**Worked solution: a target volume per atom among crystals that contain phosphorus**

Problem: which of 10 crystals that contain phosphorus has a volume per atom of 12.8 Å³, within 0.5 Å³? I calculate the volume per atom with PET-OMat-S in UPET, one candidate at a time.

The table lists the mean atomic mass, which I already have for all candidates.

| candidate | structure | mean atomic mass (u) |
|---|---|---|
| FeNiP4 | P2/m | 39.7 |
| VMn2PO7 | Cm | 27.6 |
| Al2In2AsP3 | Amm2 | 56.4 |
| AlGa5As5P | Pm | 65.1 |
| AlGa2In2As2P3 | Cm | 63.9 |
| Au2SiP2 | Cmcm | 96.8 |
| Ga4PN3 | P3m1 | 44.0 |
| Sr2SnSbP2 | P4mm | 79.6 |
| Li2MnCoP2 | P-4m2 | 31.6 |
| AlIn4P5 | Imm2 | 64.1 |

In earlier results for crystals that contain phosphorus, the volume per atom is mostly larger when the mean atomic mass is higher. This tells me which candidate to try. For Li2MnCoP2, my first candidate, I obtain 13.4 Å³. To bring the value down I need a lower mean atomic mass, so I calculate VMn2PO7 (27.6 u) and find 12.6 Å³. With this I have found the crystal for the target of 12.8 Å³ after two runs.